On the strain along [111] under uniaxial stress required for a given mean nearest-neighbour distance in ZnS (zinc blende)

At which strain along [111] under uniaxial stress does the mean nearest-neighbour distance of ZnS (zinc blende) reach 2.3332 Å, within 0.0005 Å? This was determined by PBE+D3(BJ) calculations in CP2K. Runs can be carried out at -0.75, 0, +0.75 and +1.5 % and at no other settings.

Starting at +1.5 %, the calculation returns 2.3367 Å.

The result up to this point is too high. Given that stretching a crystal usually moves its atoms apart, the setting 0 % is taken next, and it gives 2.3334 Å. This value meets the target within the tolerance, and the search is therefore complete.